The band gap of crystals with the zinc-blende structure and the search for a target value

For a set of 9 crystals with the zinc-blende structure, the task is to find one with a band gap of 0.4 eV, within 0.1 eV. Candidates are calculated one by one with LDA in ABINIT 10.8.3. All structures used here had first been relaxed with r2SCAN. For every candidate, the mean atomic mass is known beforehand, as shown below.

```
candidate	mean atomic mass (u)
SiSn	73
YSb	105
InAs	95
GeC	42
PbS	120
SiC	20
BeS	21
InP	73
SnC	65
```

Earlier results for crystals with the zinc-blende structure show that those with a higher mean atomic mass mostly have a smaller band gap. This was used to guide the choice of the next candidate. For the first candidate, GeC, the result is 1.6 eV. Too high, so a crystal with a higher mean atomic mass is tried: InAs, at 95 u, which gives 0.0 eV. Too low, so a crystal with a lower mean atomic mass is tried: SiSn, at 73 u, which gives 0.4 eV. The result matches the target of 0.4 eV within the tolerance, so this crystal is the one sought.